### SrCuSb (P6_3/mmc): finding the biaxial strain in the (0001) plane that gives the wanted mean nearest-neighbour distance

Question: at which biaxial strain in the (0001) plane does the mean nearest-neighbour distance of SrCuSb (P6_3/mmc) reach 2.9174 Å, within 0.0030 Å? Calculations with PET-MAD-S 1.6 in UPET are used to find out. Runs can be done only at 0, +1, +2 and +3 %.

Run 1, at +1 %, yields 2.8977 Å. Current value too low. As stretching a crystal usually moves its atoms apart, +3 % is the setting to try now. It gives 2.9396 Å. Drawing a straight line through the two latest results points to roughly +1.9 %. At +2 %, the nearest setting, the value is 2.9185 Å. Target reached, and the search ends after three runs.